### Reaching a set minimum direct gap in PbO (single layer) by varying the biaxial strain in its plane

I looked for the biaxial strain in its plane at which the minimum direct gap of PbO (single layer) hits 5.25 eV (tolerance 0.02 eV), using GLLB-SC in GPAW. Relaxation was done separately, with PBE. Runs are only available at -2, -1, 0, +1 and +2 %.

The first run, at +2 %, gives 4.82 eV. Since the starting run used an extreme setting and fell short, everything left lies on one side of it. 0 % is next and gives 5.00 eV.

The last two runs, joined by a straight line, put the target near -2.8 %. The closest available, -2 %, gives 5.24 eV. That is close enough, so the search stops after three runs.

Full list of runs, in the order in which they were done:

| strain (%) | minimum direct gap (eV) |
|---|---|
| 2 | 4.82 |
| 0 | 5.00 |
| -2 | 5.24 |